Using PBE in GPAW 26.7.0, we searched for the pressure at which Pt2Si (P6_3/mmc) has a density of 15.8 g/cm³, within 0.1 g/cm³. Only 0, 3, 6 and 12 GPa are available as settings for the runs.

At 0 GPa, the result is 15.2 g/cm³. The current result is too low. Because pressure raises the density, the search moved to 3 GPa, which gave 15.5 g/cm³. The linear estimate is 6.0 GPa. The nearest setting we can use is 6 GPa. It gives 15.8 g/cm³. This lies within the tolerance, which ends the search after three runs.